For LaVO4 (I4_1/amd), we vary the biaxial strain in the (100) plane until the density matches 4.460 g/cm³ within 0.010 g/cm³. All runs use r2SCAN in VASP. The available settings are limited to 0, +1, +2 and +3 %.

We start at +2 % and obtain 4.495 g/cm³.

So far the result is too high. From physics, stretching a crystal usually lowers its density. This points to +3 %, and the run gives 4.434 g/cm³. The target of 4.460 g/cm³ falls between the results of the adjacent settings +2 % and +3 %. Both miss the tolerance, so the search finds no suitable setting. The best of the two is +3 %, which gives 4.434 g/cm³, and a straight line between the results meets the target at about +2.6 %.